I want the share of Si replaced by Ge at which SiC (zinc blende) has a Young's modulus of 286.3 GPa, to within 4.0 GPa. To find it, I run MACE-MPA-0+D3(BJ) calculations in MACE 0.3.16. Runs are only possible at 0, 25, 50, 75 and 100 %.

At 50 % I obtain 322.6 GPa. Too high. I need a second run to see which way to move, and at 25 % I obtain 359.2 GPa. The straight line through the last two runs crosses the target at about 75 %. I therefore calculate at 75 %, the nearest setting, which yields 287.3 GPa. The result lies within the tolerance, and I end the search.

The following table gathers the runs in sequence, from the first to the last.

| share replaced (%) | Young's modulus (GPa) |
|---|---|
| 50 | 322.6 |
| 25 | 359.2 |
| 75 | 287.3 |